Calculations with r2SCAN+D3(BJ), run in GPAW 26.7.0, are used to locate the biaxial strain in the (0001) plane at which the mean nearest-neighbour distance of GaInSbP (P3m1) comes to 2.495 Å, with a tolerance of 0.001 Å. Calculations are available at -0.5, 0, +0.5 and +1 % and at no other settings.

At 0 %, the starting point, the result is 2.485 Å.

So far the result is too low. It is known that stretching a crystal usually moves its atoms apart, and this points the search toward +0.5 %. The value there is 2.490 Å.

Drawing a straight line through the two latest points, one expects the target at roughly +1.00 %. At +1 %, the nearest setting available, the calculation gives 2.495 Å.

With this result inside the tolerance, the search stops here, having taken three runs.